This entry records the search for the share of N replaced by C at which the density of states near the Fermi level of TaNbN2 (C2) reaches 0.13 states/eV per atom, within 0.02 states/eV per atom. Each run is a PBE calculation performed in GPAW 26.7.0. Calculations are available only at the following settings: 0, 33.3, 66.7, 83.3 and 100 %.

The first run, at 33.3 %, gives 0.24 states/eV per atom.

The result lies above the target. To establish the direction of the trend, a second run is performed at 66.7 %, with the result 0.43 states/eV per atom.

A linear estimate based on the last two results places the target near 14 %. The closest setting that can be used is 0 %, and it yields 0.13 states/eV per atom.

This value meets the target of 0.13 states/eV per atom within the tolerance, which concludes the search.

The following table records every run discussed here, in the sequence of execution.

| share replaced (%) | DOS within 0.4 eV of the Fermi level (states/eV per atom) |
|---|---|
| 33.3 | 0.24 |
| 66.7 | 0.43 |
| 0 | 0.13 |